Looking through films that contain arsenic for the required surface energy

I have 11 films that contain arsenic to choose from, and I want one with a surface energy of 0.291 J/m² within 0.020 J/m². I compute the surface energy for one candidate at a time, with PBE in VASP.

Here are the known values of the mean nearest-neighbour distance for the candidates, taken from earlier calculations.

| candidate | crystal structure | film | mean nearest-neighbour distance (Å) |
|---|---|---|---|
| SrCd2As2(0001) | P-3m1 | 14.7 Å | 2.813 |
| SbAsTe2S(010) | C2/m | 6.1 Å | 2.563 |
| CdHgAsI(11-20) | R3m | 4.6 Å | 2.602 |
| Al2SbAs(100) | P-4m2 | 19.1 Å | 2.558 |
| As2Te2S(010) | C2/m | 3.9 Å | 2.495 |
| InAs(110) | zinc blende | 10.9 Å | 2.665 |
| Al3SbAs2(100) | I-4m2 | 4.2 Å | 2.461 |
| Ga5Sb4As(100) | Imm2 | 6.5 Å | 2.608 |
| NiAs(11-20) | NiAs type | 9.1 Å | 2.363 |
| Ga5As4P(11-20) | R3m | 6.0 Å | 2.444 |
| Bi4AsTe4I(010) | C2/m | 6.5 Å | 2.939 |

To choose the next candidate, I relied on earlier results for films that contain arsenic: in these, a larger mean nearest-neighbour distance mostly comes with a lower surface energy.

First I calculated Al3SbAs2(100), and the surface energy is 0.512 J/m².

The value is above the target. I therefore chose Ga5Sb4As(100), with its larger mean nearest-neighbour distance of 2.608 Å, and got 0.486 J/m².

Above target, so the next candidate is SrCd2As2(0001), with a larger mean nearest-neighbour distance of 2.813 Å. It gives 0.393 J/m².

Since the result is too high, I moved to Bi4AsTe4I(010), whose mean nearest-neighbour distance is larger at 2.939 Å. The result is 0.295 J/m².

With this result, I have found the crystal I was looking for, after four runs.